### The biaxial strain in the (0001) plane that gives Rh2W2C (R-3m) a chosen volume per atom

At which biaxial strain in the (0001) plane does the volume per atom of Rh2W2C (R-3m) reach 12.482 Å³? A deviation of 0.020 Å³ is allowed. The runs use PBEsol in VASP. The settings at which a calculation may be performed are restricted to -2.25, -1.5, -0.75 and 0 %.

A first calculation at -1.5 % gives 12.607 Å³. So far the result was too high. It is known that stretching a crystal usually gives it more volume. That pointed to -2.25 % as the next setting. The run gave 12.482 Å³. This result is within the tolerance. In total the search used two runs.